# Search over strain along a shortest lattice vector under uniaxial stress for a target ionisation energy in GeSnSe2S2 (single layer)

At which strain along a shortest lattice vector under uniaxial stress does the ionisation energy of GeSnSe2S2 (single layer) come to 6.12 eV, within 0.02 eV? Calculations with r2SCAN in VASP are used to answer this. Runs are possible at -2.4, -1.2, 0, +1.2 and +2.4 % only, so the answer has to be one of these settings.

With the setting at 0 %, the first result is 6.24 eV. A second run at −1.2 % is needed, because the value is too high and one point alone does not show the direction. It gives 6.13 eV. Here the target of 6.12 eV is met within the tolerance, after two runs in total.